**The pressure needed for a given volume per atom of NdYO3 (P3m1)**

Calculations with PBE in VASP 6.6.1 are used to find at which pressure the volume per atom of NdYO3 (P3m1) equals 14.6 Å³, within 0.1 Å³. Calculations are available only at 0, 2, 4 and 8 GPa.

Starting at 2 GPa, the result is 14.3 Å³. The value found up to this point is too low. Pressure lowers the volume per atom, so the search moves to 0 GPa, where the result is 14.6 Å³. Since the value is now within the tolerance, no further runs are needed. The search took two runs in all.